Calculations with HSE06@PBE in GPAW were used to determine the biaxial strain in the (001) plane at which the band gap of GaPSe4 (I-4) reaches 2.27 eV, within 0.01 eV. The structures used here were obtained beforehand by relaxation with PBE. No settings other than -3.6, -2.4, -1.2 and 0 % were considered in the calculations.

The search is started at -3.6 %, where 2.25 eV is obtained. A value that was too low was obtained in the first run, which used one of the two extreme settings. The remaining candidates all lay on one side, and -2.4 % was taken next. The result was 2.28 eV. The target 2.27 eV is thereby reached within the tolerance, and no further runs were made. By interpolation between the runs, a value of exactly 2.27 eV corresponds to about -2.80 %.